We have 11 crystals that contain aluminium and want one with a shear modulus of 68 GPa, give or take 2 GPa. Each candidate gets its own PBE calculation in GPAW.

Each candidate's volume per atom comes from earlier calculations and appears in the table below.

| candidate | volume per atom (Å³) |
|---|---|
| InAlN2 (P3m1) | 13.2 |
| Al4As3P (Pm-3m) | 18.1 |
| AlFe2Mo (Heusler) | 12.5 |
| ScAl2 (cubic Laves) | 18.2 |
| Mn3Al (Fm-3m) | 11.7 |
| Al2GaSb2As (P3m1) | 28.1 |
| AlIn3P4 (P-43m) | 24.8 |
| Al4SbAsP2 (Cm) | 23.7 |
| Al4AsP3 (P-4m2) | 21.6 |
| AlIn2As3 (I-4m2) | 27.3 |
| AlPt3 (Cu3Au type) | 15.1 |

The search draws on a trend in earlier results for crystals that contain aluminium. Those with a larger volume per atom mostly show a lower shear modulus.

1. We begin with AlPt3, which gives 90 GPa.
2. Since the value lies above the target, we choose ScAl2 for its larger volume per atom, 18.2 Å³. Its result is 69 GPa.

That matches the target of 68 GPa, and the search ends after two runs.